We search for the biaxial strain in the (100) plane that brings the band gap of LiMgN (Pnma) to 4.094 eV ± 0.009 eV, using PBE0@PBE in GPAW 26.7.0. All structures were taken from an earlier relaxation with PBEsol. Calculations are available only at -4.5, -3, -1.5 and 0 %.

At 0 %, the first calculation yields 4.132 eV. Too high a value from the first run, made at the outermost setting, leaves one side to search. Running −3 % next yields 4.032 eV. A straight line through the two latest results crosses the target at roughly −1.1 %. With −1.5 % as the nearest available setting, the run gives 4.089 eV. This is within the tolerance, so the search ends after three runs.